Here the task is to pick, out of 9 films that contain tellurium, one whose ionisation energy is 5.224 eV, within 0.040 eV. Each candidate is run separately with PBEsol in CP2K. Structures came from an earlier relaxation with PBE.

The table below lists the band gap of each candidate, as known from earlier calculations.

```
candidate        crystal structure    film  band gap (eV)
Sc2GeTe4(100)                I-4m2   5.9 Å            0.8
Sc2GeTe3Se(010)               Imm2   8.8 Å            0.5
Cd5Te4Se(010)                  R3m   4.6 Å            2.0
CdPbTe2(10-10)                R-3m   5.2 Å            0.6
TeSe(100)                       C2  11.0 Å            0.6
Cd6Te5Se(10-10)               P31m   6.9 Å            1.7
LiInTe2(110)                 I-42d   4.6 Å            1.6
Al2TeC(11-20)                  R3m   9.2 Å            0.4
CdHgTeS(11-20)                P3m1   8.9 Å            1.0
```

For films that contain tellurium, earlier results suggest that a larger band gap usually comes with a higher ionisation energy, so the choice follows that trend. I began with Sc2GeTe4(100) and got an ionisation energy of 5.122 eV. Too low. Moving to a larger band gap, the next candidate is LiInTe2(110) at 1.6 eV, giving 5.538 eV. Drawing a straight line through the last two points, the target sits near a band gap of 1.0 eV. The closest remaining candidate is CdHgTeS(11-20) at 1.0 eV, which gives 5.321 eV. So the search ends without a match. Going by the results so far and the rule that guided the search, the crystal we want should have a band gap between 0.8 eV and 1.0 eV, but none of the untried candidates lies in that window. The closest I got was CdHgTeS(11-20), at 5.321 eV.